**How we set the lattice parameter b of Ti3IrSi4 (Pm) by changing the share of Si replaced by Ga**

The question was at which share of Si replaced by Ga the lattice parameter b of Ti3IrSi4 (Pm) would reach 3.839 Å, within 0.004 Å, and we answered it with PBE calculations in VASP. Only the settings 0, 6.25, 12.5 and 25 % are admissible for the calculations.

To begin with we ran at 6.25 %, and the result was 3.809 Å. The value was below the target, but a single point did not show the direction, so we tried 0 % next and got 3.785 Å. Joining the last two results with a straight line pointed to about 14.1 % for the target. The run at 12.5 %, the nearest available setting, gave 3.840 Å. That was within the tolerance, so we stopped there.